The aim is to find, among 11 crystals of space group I4/mmm, one whose maximum atomic spin moment equals 1.37 μB within 0.20 μB. Candidates are calculated one at a time with PBE+U, using VASP.

Values of volume per atom for all candidates, known from earlier calculations, are collected in the table below.

```
candidate	volume per atom (Å³)
Ba3V2O5F2	15.39
Ba2GdWO6	15.82
Rb2MnHgF6	17.76
Li2Ni3O3F2	9.07
CsRb2Fe2F7	17.50
GdYNi2P8	18.55
Rb2FeAgF6	17.14
Na2Y2V3O10	11.98
Ca5Cr2BiO10	13.19
Ca5VNi2O10	12.42
Sr2Cr2CoO6	12.93
```

Among crystals of space group I4/mmm, a larger volume per atom mostly goes with a larger maximum atomic spin moment, according to earlier results. The search uses this trend.

The calculation begins with Rb2MnHgF6 and yields 4.62 μB. To lower the result, we select Ca5Cr2BiO10, with a smaller volume per atom of 13.19 Å³. Its value is 2.45 μB. Linear estimation from the last two results points to a volume per atom of about 10.92 Å³. We take Na2Y2V3O10, whose volume per atom of 11.98 Å³ is the closest available, and obtain 1.00 μB. The linear estimate from the last two results places the target near a volume per atom of 12.29 Å³. The closest remaining candidate is Ca5VNi2O10, at 12.42 Å³, which yields 1.25 μB. The search is thus complete after four runs, with this crystal as the result.